A Young's modulus of 175 GPa, within 4 GPa, is the target. The 10 candidates are crystals of three elements, and each is calculated individually with PET-OMat-S in UPET 0.3.1.

The table below lists the mean nearest-neighbour distance for each candidate. The values come from earlier calculations.

\begin{tabular}{lr}
\hline
candidate & mean nearest-neighbour distance (Å) \\
\hline
Ta3WO8 (Cmmm) & 2.035 \\
AgPtW6 (Pm-3) & 2.600 \\
Fe3Ni4Hg (Pmmm) & 2.502 \\
Al3AsP2 (P3m1) & 2.399 \\
Al3Cu2Rh (P4/mmm) & 2.590 \\
Cd2SeS (P3m1) & 2.602 \\
Ni7IrSi4 (P-3m1) & 2.344 \\
Zr4ZnPt (C2/m) & 2.909 \\
Al2BiP (P3m1) & 2.503 \\
Si5Sn2Pb (Pm) & 2.464 \\
\hline
\end{tabular}

Earlier results for crystals of three elements point to a relation between mean nearest-neighbour distance and Young's modulus. A larger mean nearest-neighbour distance mostly comes with a lower Young's modulus. The search is guided by this relation. Al3AsP2 is calculated first. The result is 111 GPa. A result that is too low calls for a smaller mean nearest-neighbour distance. The candidate Ta3WO8 has 2.035 Å. It yields 248 GPa. Since the result lies above the target, a crystal with a larger mean nearest-neighbour distance is taken next: Ni7IrSi4, at 2.344 Å, which gives 177 GPa. This value is within the tolerance. The search thus ends after three runs with this crystal.